Among 13 crystals that contain europium, one with a formation energy of -2.8288 eV/atom, within 0.1000 eV/atom, is wanted. Calculations with PBEsol in VASP treat one candidate at a time. The candidates and their known mean atomic masses appear in the table.

```
candidate   structure  mean atomic mass (u)
EuAg2Au3       P6/mmm                 159.8
EuZn2P2         P-3m1                  68.9
Eu3Ga           Fm-3m                 131.4
CaEuTi2O6      P4/mmm                  38.4
EuS         rock salt                  92.0
EuAl9CoPd       P-6m2                  46.7
SrEu2P2O8        R-3m                  44.7
EuHfAgWO6       F-43m                  71.8
EuPtGe3          I4mm                 113.0
Eu2ZrTiO6      P4/mmm                  53.9
EuSi3      Cu3Au type                  59.1
EuH2         fluorite                  51.3
EuVO4        I4_1/amd                  44.5
```

In earlier results for crystals that contain europium, the mean atomic mass and the formation energy mostly rise together, so a higher mean atomic mass points to a higher formation energy. This rule informs the choice.

The search starts with EuHfAgWO6. The result is -2.4550 eV/atom.

This is too high, so a crystal with a lower mean atomic mass comes next. It is EuSi3, with a mean atomic mass of 59.1 u, and it gives -0.2977 eV/atom.

With EuSi3, the search moves away from the target. The mean atomic mass clearly does not account for everything. We proceed nonetheless. Since the value is too high, the next candidate should have a lower mean atomic mass. For CaEuTi2O6 (38.4 u), the result is -3.2588 eV/atom.

The straight line through the previous two results points to a mean atomic mass of about 41.4 u. The nearest candidate left is EuVO4, whose mean atomic mass is 44.5 u. The result is -2.8363 eV/atom.

This meets the target of -2.8288 eV/atom within the tolerance. The crystal sought has been found after four runs.